Runs with PBE+SOC in the unnamed code are used to find the biaxial strain in its plane that brings the band gap of Sc2TeSe2 (single layer) to 1.137 eV, within 0.020 eV. The choice is limited to 0, +1.2, +2.4 and +3.6 %, since runs are possible only there.

A first run at 0 % yields 0.811 eV. Too low at the end of the range: the first run leaves only one side to search. Running +2.4 % next gives 1.031 eV.

The last two runs, joined by a straight line, point to about +3.6 %. At +3.6 %, the nearest available setting, the value is 1.125 eV. That is close enough to 1.137 eV. The search needed three runs in all.